At which strain along [001] under uniaxial stress does the mean nearest-neighbour distance of NbP (I4_1md) reach 2.5254 Å, give or take 0.0009 Å? Calculations with PBEsol in GPAW 26.7.0 can answer that. Results can be obtained for -2, -1, 0, +1 and +2 % and nothing in between.

The search opens at 0 %, with a result of 2.5176 Å. Physics gives a clear hint here, since stretching a crystal usually moves its atoms apart. As the value so far is too low, the next step is +2 %, which yields 2.5254 Å. This meets the target of 2.5254 Å within the tolerance, so no further runs are needed. In all, the search took two runs.